Here it is shown how the biaxial strain in the (001) plane can be found at which the mean nearest-neighbour distance of SrAg2Si2 (I4/mmm) equals 2.639 Å to within 0.002 Å. Each run is a calculation with PBEsol in the unnamed code. The choice of settings is limited, since a run can be set up only at -2, -1, 0, +1 and +2 %.

The search is started at 0 %, where 2.629 Å is obtained. So far the result is too low. It is known that stretching a crystal usually moves its atoms apart. Accordingly, +2 % is tried next, and 2.646 Å is obtained.

From the last two runs, a straight line gives about +1.2 % for the target. The closest available setting, +1 %, is chosen, and 2.638 Å is found. The result is close enough to the target, 2.639 Å, and no further runs are needed. In total, three runs were made.